Target: mean nearest-neighbour distance of 2.9234 Å for Ba3PbO (Pm-3m), within 0.0020 Å. Setting to vary: biaxial strain in the (001) plane. Calculations with r2SCAN+D3(BJ) in VASP. Settings are limited to -2.4, -1.6, -0.8 and 0 %. Other values cannot be run.

At 0 % the value is 2.9562 Å. The result is too high. From physics, stretching a crystal usually moves its atoms apart. So the search goes to -0.8 %. It gives 2.9395 Å. A line through the last two points hits the target near -1.57 %. Closest option is -1.6 %. Got 2.9229 Å. This is within the tolerance of the target. The search ends.